## Which biaxial strain in the (001) plane gives NbMo3SeS7 (Pm) the wanted mean nearest-neighbour distance

At which biaxial strain in the (001) plane does the mean nearest-neighbour distance of NbMo3SeS7 (Pm) reach 2.4335 Å, within 0.0020 Å? We answer this with rev-vdW-DF2 calculations in CP2K. The available runs cover -3, -1.5, 0, +1.5 and +3 % and no other settings.

The search begins at 0 %, which gives 2.4420 Å. The current result is too high, and stretching a crystal usually moves its atoms apart. The search accordingly continues with -3 % and obtains 2.4247 Å. A straight line through the last two runs reaches the target at about -1.5 %. The nearest available setting is -1.5 %, which gives 2.4329 Å. With 2.4329 Å at -1.5 %, the target of 2.4335 Å is met after three runs.

All runs so far are collected below in the order they were carried out.

```json
[
  {"strain (%)": 0, "mean nearest-neighbour distance (Å)": 2.4420},
  {"strain (%)": -3, "mean nearest-neighbour distance (Å)": 2.4247},
  {"strain (%)": -1.5, "mean nearest-neighbour distance (Å)": 2.4329}
]
```